### Determination of the pressure that yields a prescribed lattice parameter c in RuWO5 (I4mm)

A sequence of runs with PBEsol in Quantum ESPRESSO 7.5 is carried out to identify the pressure at which the lattice parameter c of RuWO5 (I4mm) equals 8.6558 Å within 0.0200 Å. The settings considered here are restricted to 0, 1.5, 3 and 6 GPa.

At 6 GPa, a value of 8.2738 Å is obtained. It is known that pressure usually shortens the lattice parameters. With the current value too low, the calculation was therefore repeated at 1.5 GPa, which yielded 8.5498 Å. From a straight line through the two most recent results, the target is expected at about -0.2 GPa. The run is made at 0 GPa, the nearest available setting, and gives 8.6429 Å. This lies within the tolerance, and the search was concluded after three runs.